# Finding the strain along [1-100] under uniaxial stress that gives AlGa5P6 (P3m1) a chosen transverse strain

For AlGa5P6 (P3m1), the transverse strain depends on the strain along [1-100] under uniaxial stress. The search seeks a transverse strain of 0.13 %, within 0.03 %. The calculations use MACE 0.3.16 with MACE-MPA-0. Runs can be made at -1, -0.5, +0.5 and +1 % only.

At +0.5 %, the first result is -0.13 %. The result so far was too low. Since a crystal that is stretched in one direction usually shrinks across it, the next run used -0.5 %. It gave 0.13 %. This is close enough to the target. The search took two runs in all.